## Looking through crystals that contain sulfur for a crystal with a given refractive index

We search 11 crystals that contain sulfur for one with a refractive index of 1.73 to within 0.04, running PBEsol calculations in VASP 6.6.1 one candidate at a time.

Earlier work has given us the band gap for all candidates, shown in the following table.

| candidate | structure | band gap (eV) |
|---|---|---|
| BaTiSO2 | Pmm2 | 1.38 |
| LaSO | Cmce | 1.37 |
| Na2HgS2 | I4/mmm | 1.54 |
| MgZnSeS | Cc | 2.21 |
| Be2GaCuS4 | I-42m | 2.12 |
| Be6Te5S | Cm | 1.70 |
| Mg3Te2S | P3m1 | 1.60 |
| Li3TaS4 | P-43m | 3.17 |
| Mg2Zn2SeS3 | Amm2 | 2.11 |
| Ag6AsPS6 | R3 | 0.95 |
| Na2SO4 | Cmcm | 5.07 |

Earlier results for crystals that contain sulfur show that those with a larger band gap mostly have a lower refractive index. We use this to guide the choice. The first candidate is Ag6AsPS6, with a refractive index of 3.04. We need to come down, so we try a larger band gap: Na2SO4 at 5.07 eV, which gives 1.52. Since the result is below the target, we pick a crystal with a smaller band gap, namely Li3TaS4 (3.17 eV). It gives 1.75. This is close enough, so the search ends with this crystal after three runs.